In this section, 15 crystals of space group R3m that contain bromine were searched for one with a formation energy of -0.55 eV/atom to within 0.05 eV/atom. The runs were made one after another with MACE-MPA-0 in MACE. Previous calculations supplied the mean nearest-neighbour distance of all candidates, which are set out in the following table.

| candidate | mean nearest-neighbour distance (Å) |
|---|---|
| KAgIBr | 3.098 |
| SrCaBrCl3 | 2.960 |
| NaAgIBr | 2.984 |
| ScAgPBr | 2.618 |
| RbSe3Br | 2.746 |
| NaScPBr | 2.751 |
| K2NbBr3Cl3 | 2.752 |
| KScPBr | 2.868 |
| MgZnAsBr | 2.516 |
| RbS3Br | 2.568 |
| CsAlBr2Cl2 | 2.699 |
| NaAgBrCl | 2.865 |
| Cu3Ag2BrCl4 | 2.427 |
| NaCuBrCl | 2.567 |
| LiAgIBr | 2.858 |

Among crystals of space group R3m that contain bromine, a larger mean nearest-neighbour distance had mostly gone with a lower formation energy in earlier results. The choice of candidates followed this trend.

The first candidate was NaCuBrCl, whose formation energy came out at -1.01 eV/atom. The result fell short of the target, and a candidate with a smaller mean nearest-neighbour distance was chosen, Cu3Ag2BrCl4 at 2.427 Å. This gave -0.47 eV/atom. By a linear estimate through the last two results, the target lay at a mean nearest-neighbour distance of about 2.448 Å. Of those not yet calculated, MgZnAsBr, at 2.516 Å, came closest. It gave -0.55 eV/atom. This result met the target of -0.55 eV/atom within the tolerance, so the crystal sought had been identified after three runs.